Our task is to find the strain along [100] under uniaxial stress at which ZrO2 (P2_1/c) has a minimum optical phonon frequency of 129.21 cm⁻¹, within 2.00 cm⁻¹. Calculations with PBEsol, run in the unnamed plane-wave code, will answer it. We can carry out runs at -2.4, -1.2, 0, +1.2 and +2.4 % and at no other settings.

We begin at 0 % and obtain 107.15 cm⁻¹. We are below the target, and one run cannot show the way. A second run, at -1.2 %, gives 117.95 cm⁻¹. By a straight-line estimate from the two latest runs, we need about -2.5 %. The closest setting is -2.4 %, which gives 129.15 cm⁻¹. The search is finished, since this value is close enough to 129.21 cm⁻¹. It took three runs.